Which of 14 crystals of four elements has an effective hole mass of 1.938 mₑ, within 0.070 mₑ? We calculate the effective hole mass with MS2 in VASP, one candidate at a time. The atomic positions and cell shapes were relaxed with PBE first. We start from the band gap of each candidate, which earlier calculations provide. The values are collected below.

| candidate | band gap (eV) |
|---|---|
| ZnHgSiS4 (I-4) | 2.045 |
| NaScTeS (R3m) | 0.882 |
| ScAlIn2N4 (P4mm) | 0.585 |
| LuTaPb2O6 (R3) | 1.780 |
| LiMg6GaO8 (P4/mmm) | 2.689 |
| ZrHf2TiO8 (Cmm2) | 2.880 |
| Cs4HfSnI12 (R-3m) | 0.975 |
| ZnHgSiSe4 (I-4) | 1.510 |
| Mg2Zn5CdSe8 (R3m) | 1.350 |
| TaNbAl2O8 (C2/m) | 1.765 |
| Li2TaNbO6 (R-3) | 2.937 |
| Lu4AlGa3O12 (R3) | 3.460 |
| Ge5Te2SeS2 (I4mm) | 0.392 |
| MgZnCd2Te4 (Cm) | 1.337 |

For crystals of four elements, a larger band gap mostly goes with a larger effective hole mass, according to earlier results. This helps us decide which candidate to try.

Our first run is for MgZnCd2Te4, which gives 0.259 mₑ. We need a higher result, which points to a larger band gap. Li2TaNbO6, with 2.937 eV, gives 1.820 mₑ. Too low. Next is Lu4AlGa3O12, whose band gap is larger, at 3.460 eV. Its result is 1.892 mₑ. The result is within the tolerance, and this crystal is the one the search was after.